Target: a minimum direct gap of 0.9 eV, within 0.2 eV. Candidates: 11 crystals of two elements. Method: HSEsol in VASP 6.6.1, one candidate per run. The geometries used here were relaxed with PBEsol in an earlier step.

The candidates and their known mean atomic masses:

<table>
<tr><th>candidate</th><th>mean atomic mass (u)</th></tr>
<tr><td>FeS2 (Pa-3)</td><td>39.99</td></tr>
<tr><td>CdS (zinc blende)</td><td>72.23</td></tr>
<tr><td>SbO2 (C2/c)</td><td>51.25</td></tr>
<tr><td>SiGe15 (Pm)</td><td>69.85</td></tr>
<tr><td>HfC (zinc blende)</td><td>95.25</td></tr>
<tr><td>AlN (WC type)</td><td>20.49</td></tr>
<tr><td>ZrO2 (I4_1/amd)</td><td>41.07</td></tr>
<tr><td>Si2Sn (Cm)</td><td>58.29</td></tr>
<tr><td>Al2O3 (R-3c)</td><td>20.39</td></tr>
<tr><td>BiCl3 (ReO3 type)</td><td>78.83</td></tr>
<tr><td>MgH2 (rutile)</td><td>8.77</td></tr>
</table>

Earlier results for crystals of two elements show that a higher mean atomic mass mostly goes with a smaller minimum direct gap. This guides the choice.

The first candidate is ZrO2, with a minimum direct gap of 5.8 eV. A higher mean atomic mass should lower the result, so HfC (95.25 u) follows and gives 0.9 eV. That matches the target of 0.9 eV, so this is the crystal sought. The search ends after two runs.